## Which of the films with (110) faces reaches the wanted ionisation energy?

This page follows a search among 14 films with (110) faces for an ionisation energy of 6.7 eV, within 0.1 eV. Each candidate gets its own LDA calculation in CP2K. We take the structures from an earlier relaxation with PBE. We start from the band gap of each candidate, which earlier calculations provide. These values appear in the table below.

\begin{tabular}{lrrr}
\hline
candidate & crystal structure & film & band gap (eV) \\
\hline
LaOF(110) & half-Heusler & 4.1 Å & 4.2 \\
In2PN(110) & – & 8 Å, N at the surface & 0.2 \\
LaB5C(110) & P4mm & 5.9 Å & 0.2 \\
SnSiO4(110) & I4\_1/amd & 7.0 Å & 1.5 \\
Y2Sc2InN5(110) & I4/mmm & 4.8 Å & 1.0 \\
BAs(110) & zinc blende & 10.2 Å & 0.5 \\
InSb(110) & zinc blende & 7.0 Å & 0.3 \\
SiC(110) & zinc blende & 7.7 Å, H-capped & 2.1 \\
ScN(110) & rock salt & 6.4 Å & 0.9 \\
MgZnTe2(110) & Pmc2\_1 & 3.9 Å & 2.4 \\
ZnO(110) & zinc blende & 9.8 Å & 1.1 \\
Cs2CaZnBr6(110) & Fm-3m & 15.7 Å & 2.5 \\
GaCuSe2(110) & I-42d & 8.0 Å & 0.9 \\
In2SbP(110) & – & 8 Å, Sb at the surface & 0.5 \\
\hline
\end{tabular}

Earlier results for films with (110) faces suggest a rule of thumb. If the band gap is larger, the ionisation energy is mostly higher as well, and this steers the search.

1. Our first calculation, for MgZnTe2(110), yields 5.9 eV.
2. Since the value is too low, we try Cs2CaZnBr6(110), which has a larger band gap (2.5 eV). It gives 6.7 eV.

This is the crystal we look for, and no further candidates are needed.